**Picking a crystal from crystals of space group C2/m that contain chlorine by its volume per atom**

This search aims to find which of 11 crystals of space group C2/m that contain chlorine reaches a volume per atom of 27.6 Å³, to within 0.6 Å³. The calculations use PBEsol in VASP 6.6.1, one crystal after another. The following table gives the known mean atomic mass for every candidate.

\begin{tabular}{lr}
\hline
candidate & mean atomic mass (u) \\
\hline
Na6I5Cl & 67.3 \\
Ba4Co2P3Cl3 & 72.2 \\
Zn3Bi2S2Cl8 & 64.1 \\
CaFeClO2 & 32.7 \\
FeH4Cl2O2 & 18.1 \\
Sr2CN2Cl2 & 40.9 \\
Cs3P2BrCl8 & 58.9 \\
Ba4Cu2P3Cl3 & 73.0 \\
CrAs4H12ICl2 & 28.1 \\
NaLi5Br2Cl4 & 29.9 \\
Zn3Sb2S2Cl8 & 52.5 \\
\hline
\end{tabular}

Earlier results for crystals of space group C2/m that contain chlorine offer a useful guide: among them, a higher mean atomic mass mostly goes with a larger volume per atom. That pattern shapes the choice of which candidate to try.

1. For Ba4Cu2P3Cl3, the first crystal tried, the result is 28.5 Å³.
2. The value lies above the target. A lower mean atomic mass is needed, and Ba4Co2P3Cl3, with 72.2 u, gives 28.0 Å³.

That falls inside the tolerance, so this is the crystal the search set out to find.